### Which of the crystals of three elements has the formation energy we want

Here we have 14 crystals of three elements, and we want the one whose formation energy is −1.742 eV/atom, within 0.070 eV/atom. We'll compute formation energy candidate by candidate with TM in VASP 6.6.1. Here is the mean nearest-neighbour distance of each candidate, from earlier calculations:

| candidate | structure | mean nearest-neighbour distance (Å) |
|---|---|---|
| MnAlCo2 | Heusler | 2.439 |
| NbAlCo2 | Heusler | 2.559 |
| CaPbO3 | R-3 | 2.196 |
| GaAuTe2 | I-42d | 2.657 |
| PtRhSi | half-Heusler | 2.428 |
| TaNbCo4 | Pmma | 2.484 |
| ScTaN2 | P6_3/mmc | 2.208 |
| LiInS2 | I-42d | 2.419 |
| YTaN2 | P6_3/mmc | 2.266 |
| Zr2N2O | I4/mmm | 2.045 |
| SrBi2S6 | P-31m | 2.659 |
| YCuO3 | cubic perovskite | 2.036 |
| LiInS2 | R-3m | 2.629 |
| BaTiS3 | cubic perovskite | 2.595 |

So to pick the next candidate, we lean on what earlier results show for crystals of three elements: those with a larger mean nearest-neighbour distance mostly have a higher formation energy. First up is LiInS2 (I-42d): −1.008 eV/atom. Too high. Next is CaPbO3, whose mean nearest-neighbour distance is smaller at 2.196 Å, and it gives −1.893 eV/atom. The linear estimate from the last two results says mean nearest-neighbour distance should be about 2.234 Å. We take ScTaN2, with 2.208 Å, the closest left, and get −1.751 eV/atom. This crystal fits, and the search ends after three runs.